### How the biaxial strain in the (0001) plane can bring AlBiO3 (R3m) to a wanted density

The aim of this part is to find the biaxial strain in the (0001) plane at which the density of AlBiO3 (R3m) reaches 7.980 g/cm³, to within 0.030 g/cm³, using r2SCAN calculations in VASP 6.6.1. Only the settings -1.5, 0, +1.5 and +3 % were available for the runs.

A first run was made at 0 % and gave 8.435 g/cm³. It is known that stretching a crystal usually lowers its density. As the current value was too high, this pointed towards +3 %, and that run returned 8.000 g/cm³. Since this result lies within the tolerance, the search was complete after two runs.